To find a crystal with an electron affinity of 4.96 eV, within 0.10 eV, among 9 films that contain oxygen, the candidates are calculated successively with PW91 in SIESTA 5.4.2. The geometries were not optimised in this step, having previously been relaxed with PBE. For each candidate, the band gap has been determined in earlier calculations. These values are collected below.

```
candidate         crystal structure    film  band gap (eV)
NbBO4(110)                 I4_1/amd   6.7 Å           2.59
LiAlO2(001)                P4_12_12   7.9 Å           3.75
AlInCdO4(11-20)                 R3m   6.7 Å           1.24
AgReO4(001)                  I4_1/a   5.8 Å           2.48
GeSnO4(010)                    Cmmm  10.0 Å           0.75
LaAlO3(100)                  I4/mcm   8.1 Å           3.76
Li2TaSbO6(11-20)                R-3  10.4 Å           2.13
HfO2(100)                    Pca2_1   5.3 Å           4.04
ZnP2O6(001)                    C2/c   7.1 Å           2.06
```

For films that contain oxygen, earlier results suggest that a larger band gap usually accompanies a smaller electron affinity, and the candidates are chosen with this in mind. The first candidate is HfO2(100), for which the electron affinity comes out as 3.06 eV. The result lies below the target. A candidate with a smaller band gap is therefore selected, namely AgReO4(001), at 2.48 eV, and its calculation yields 4.97 eV. This identifies the crystal sought, and the search concludes after two runs.